Screening crystals that contain copper by effective electron mass

Using PBEsol in the unnamed plane-wave code, I calculate the effective electron mass of one candidate at a time until one of 12 crystals that contain copper reaches 0.55 mₑ, within 0.03 mₑ.

For each candidate, the minimum direct gap is known from earlier calculations and is given here.

| candidate | structure | minimum direct gap (eV) |
|---|---|---|
| Be2InCuS4 | I-42m | 1.632 |
| HfCu2Se3 | C2/m | 0.551 |
| Cu2S | Pn-3m | 1.337 |
| ScAlCu2SeS3 | P1 | 1.605 |
| Al2CuAsTe2 | I-4m2 | 0.826 |
| Ga3CuP2Se2 | P-4m2 | 0.435 |
| Cu2SeC2SN2 | Pm | 2.056 |
| AlInCu2SeS3 | P1 | 0.622 |
| ZrZnCu2Se4 | I-4 | 1.150 |
| AlCu2BSe4 | I-4 | 1.379 |
| Ba2Cu2O3 | C2/m | 2.008 |
| BeCuN | P2_1/c | 0.960 |

For crystals that contain copper, earlier results suggest that the effective electron mass is mostly larger where the minimum direct gap is larger. I let this guide the search.

For Cu2SeC2SN2, the first crystal I calculate, the result is 1.69 mₑ. To bring the value down, I go to a crystal with a smaller minimum direct gap: Al2CuAsTe2 (0.826 eV). It gives 0.15 mₑ. Fitting a straight line through the two latest results, I estimate a minimum direct gap of about 1.145 eV. No remaining crystal is closer than ZrZnCu2Se4, with 1.150 eV, which gives 0.56 mₑ. This is the crystal I was looking for, so the search ends here.